The goal is to find the strain along [001] under uniaxial stress that gives Cs2YAgCl6 (Fm-3m) a mean nearest-neighbour distance of 2.835 Å, within 0.001 Å. Calculations with PBEsol in CP2K 2026.2 are used for this. Runs are possible only at the following settings: 0, +1.5, +3 and +4.5 %.

A first run is made at 0 %. It gives 2.847 Å. A value above the target at the end of the range leaves only one direction open. The run with +1.5 % comes next and gives 2.842 Å. I drew a straight line through the last two results. It meets the target at about +3.6 %. The nearest setting is +3 %, which gives 2.838 Å. A linear estimate from the last two runs puts the target near +4.1 %. The closest setting I can use is +4.5 %. The result there is 2.835 Å. This is within the tolerance. The search is complete.